We look among 13 crystals that contain platinum for one with a density of 13.57 g/cm³, within 0.40 g/cm³. The density is calculated with PBEsol in the unnamed plane-wave code, one candidate after another.

For every candidate we already know the mean atomic mass, as given in the following table.

```
candidate      structure  mean atomic mass (u)
Ag3Pt               Pmmm                   130
TaAg2Pt2              Cm                   157
Mn2Fe2CoNiPt2         Pc                    91
Ni2PdPtSi3Ge          Pm                    72
SrPtS2O             Cmcm                    73
ZrPtGe2           P4/nmm                   108
PtWMo2            P4/mmm                   143
Pt4Mo               I4/m                   175
AgAu2Pt3              C2                   181
FeCoNi4Pt3            Cm                   104
ZnPt              P4/mmm                   130
Pt2Si               Pnma                   139
Ni2Pt7Ir              Cm                   168
```

Earlier results for crystals that contain platinum show that those with a higher mean atomic mass mostly have a higher density. We use this to guide the choice among the candidates.

For ZrPtGe2, the first candidate, the calculation yields 10.56 g/cm³.

Since the value is too low, we choose Pt2Si, which has a higher mean atomic mass of 139 u. The calculation yields 16.02 g/cm³.

This is too high, so the next candidate should have a lower mean atomic mass. We take Ag3Pt, with a mean atomic mass of 130 u, and obtain 13.37 g/cm³.

Since the result falls within the tolerance, the search ends with this crystal.